The task is to find the biaxial strain in the (0001) plane that gives PdTe (NiAs type) a volume per atom of 20.58 Å³, to within 0.03 Å³. The runs use LDA in GPAW. Calculations are available only at the following settings: -1.5, -0.75, 0, +0.75 and +1.5 %.

The search begins at −0.75 %, with a result of 20.27 Å³. The value so far is too low. Since stretching a crystal usually gives it more volume, the next run moves to 0 %, which gives 20.42 Å³.

From the last two runs, a linear estimate gives about +0.80 %. The closest available setting, +0.75 %, yields 20.58 Å³. This lies within the tolerance of the target, so the search ends after three runs.